We want to find, among 12 films with (11-20) faces, one whose electron affinity is 3.89 eV to within 0.09 eV. Each candidate is calculated in turn with PBEsol in VASP.

From previous calculations we already know the band gap of each candidate. These values are listed here.

| candidate | crystal structure | film | band gap (eV) |
|---|---|---|---|
| Al3GaO6(11-20) | R-3 | 7.3 Å | 3.03 |
| ScZnGaO4(11-20) | R3m | 8.2 Å | 2.52 |
| InAgO2(11-20) | R-3m | 9.9 Å | 0.44 |
| Sc2Al3Ga5N10(11-20) | – | 8 Å, Sc at the surface | 2.10 |
| B5SbAs4(11-20) | R3m | 6.9 Å | 0.30 |
| CdSiTeC(11-20) | R3m | 7.8 Å | 0.74 |
| GaInP2(11-20) | R3m | 10.0 Å | 0.94 |
| La2O3(11-20) | P-3m1 | 9.8 Å | 2.74 |
| ZnGaPS(11-20) | R3m | 5.7 Å | 1.13 |
| ZnCdTe2(11-20) | P3m1 | 8.8 Å | 1.84 |
| MgGeN2(11-20) | R3m | 4.8 Å | 0.71 |
| Al5Sb3P2(11-20) | – | 11 Å, P at the surface | 1.29 |

To pick candidates, we rely on what earlier results for films with (11-20) faces show: those with a larger band gap mostly have a smaller electron affinity. For InAgO2(11-20), the first candidate, the calculation yields 4.68 eV. That is too high, so a crystal with a larger band gap is next: ZnGaPS(11-20), whose band gap is 1.13 eV. It gives 4.57 eV. Because the result is too high, we choose ZnCdTe2(11-20) next, whose band gap of 1.84 eV is larger. Its value is 3.55 eV. Fitting a straight line through the two most recent results gives a band gap of about 1.60 eV, and the nearest remaining candidate, Al5Sb3P2(11-20) at 1.29 eV, yields 4.07 eV. The search is closed without a match. In the course of four runs, the computed results and the search rule together indicated that the crystal we want should have a band gap between 1.29 eV and 1.84 eV, yet none of the candidates still left to try has a band gap in that span. The closest we came was with Al5Sb3P2(11-20), at 4.07 eV.